### Finding the biaxial strain in the (001) plane that gives Mn2FeNi9 (Cmmm) a chosen in-plane stress

Let me now determine at which biaxial strain in the (001) plane the in-plane stress of Mn2FeNi9 (Cmmm) equals -2.239 GPa to within 0.400 GPa. I calculate it with MEAM, running LAMMPS 22 Jul 2025. Runs are possible at -2, -1, +1 and +2 %, and at no other settings.

The first run, at -2 %, gives -4.750 GPa. The value so far is too low. Since more stretching needs more tensile stress, I move to +1 %, which gives 2.085 GPa. The linear estimate from the last two runs is about -0.9 %. The nearest setting I can use is -1 %, and there I obtain -2.264 GPa. This is close enough to the target of -2.239 GPa, and the search ends after three runs.

I collect every run from the steps above in the following table, in the order in which they were made.

```
strain (%),in-plane stress (GPa)
-2,-4.750
1,2.085
-1,-2.264
```